Suppose we need a band gap of 2.229 eV, within 0.100 eV, and have 8 crystals that contain chlorine to choose from. Using PBE in SIESTA 5.4.2, we calculate the band gap of one candidate after another. Before these calculations, the structures had been relaxed with a different method, r2SCAN. We already have the mean atomic mass for all of them, as listed below.

| candidate | mean atomic mass (u) |
|---|---|
| Ba2PCl (R-3m) | 85.3 |
| Cs2PbCl6 (Fm-3m) | 76.2 |
| CsGeCl3 (R3m) | 62.4 |
| Cs2HfCl6 (Fm-3m) | 73.0 |
| AgCl (rock salt) | 71.7 |
| NaCl (rock salt) | 29.2 |
| Cs2SnCl6 (Fm-3m) | 66.4 |
| Cs2WCl6 (Fm-3m) | 73.6 |

Earlier results for crystals that contain chlorine show that those with a higher mean atomic mass mostly have a smaller band gap. We use this to guide the choice.

Candidate one is AgCl, and its band gap is 1.130 eV.

The result is below the target, so we move to a lower mean atomic mass. The crystal CsGeCl3, at 62.4 u, gives 2.000 eV.

Since the value is too low, the next candidate has a lower mean atomic mass: NaCl with 29.2 u, giving 5.313 eV.

Here the search finds nothing. Going by the results and by the rule that guided the search, the mean atomic mass of the wanted crystal should lie between 29.2 u and 62.4 u. No untried candidate has a mean atomic mass in that range. Of all results, the one for CsGeCl3 came closest, at 2.000 eV.